The question here is which of 11 crystals that contain lead has a minimum direct gap of 0.6 eV, to within 0.1 eV. I calculated the minimum direct gap of the candidates one after another with PBE, using Quantum ESPRESSO. I took the crystal structures from earlier relaxations performed with PBEsol.

The following table lists the mean atomic mass, already known for every candidate.

| candidate | structure | mean atomic mass (u) |
|---|---|---|
| SiPbP2 | P3m1 | 74 |
| CaZr2PbO6 | Pmm2 | 53 |
| WPbSe4 | I4_1/a | 118 |
| Cs2GePbI6 | Fm-3m | 131 |
| Cd4Pb4SeS7 | Cm | 99 |
| ZrGa2PbO6 | R32 | 53 |
| ZrTiPb2S6 | Amm2 | 75 |
| PbZrO3 | P4mm | 69 |
| BaHf2PbO6 | Pmm2 | 80 |
| HfSnPb2O6 | P4/mmm | 81 |
| La2SnPbO6 | R-3 | 70 |

I chose candidates using a trend seen in earlier results for crystals that contain lead: those with a higher mean atomic mass mostly have a smaller minimum direct gap. I began with ZrGa2PbO6 and found a minimum direct gap of 2.7 eV. With the result too high, I selected Cd4Pb4SeS7, which has a higher mean atomic mass of 99 u. It yielded 1.7 eV. The result lies above the target, which calls for a higher mean atomic mass. I took WPbSe4, at 118 u, and its calculation gave 0.6 eV. This crystal is therefore the one I was looking for.